One candidate at a time, WC calculations in GPAW give the shear modulus of 8 crystals that contain arsenic, until one reaches 93.9 GPa within 3.0 GPa. Earlier calculations give the volume per atom of each candidate, listed below.

| candidate | volume per atom (Å³) |
|---|---|
| RuAs2 (Pnnm) | 16.671 |
| OsAs2 (Pnnm) | 16.916 |
| AlInAs2 (P-4m2) | 25.320 |
| Al3As2P (P3m1) | 22.092 |
| AlB2AsP2 (I-4m2) | 14.998 |
| AlAs (wurtzite) | 22.936 |
| Al3AsP2 (I-4m2) | 21.273 |
| NbAs (I4_1md) | 17.226 |

Earlier results for crystals that contain arsenic show that those with a larger volume per atom mostly have a lower shear modulus. The search uses this to choose the next candidate. First calculated is AlAs. Its shear modulus comes out as 38.0 GPa. Too low. The next candidate, NbAs, has a smaller volume per atom of 17.226 Å³ and gives 94.8 GPa. This crystal meets the target of 93.9 GPa, found after two runs.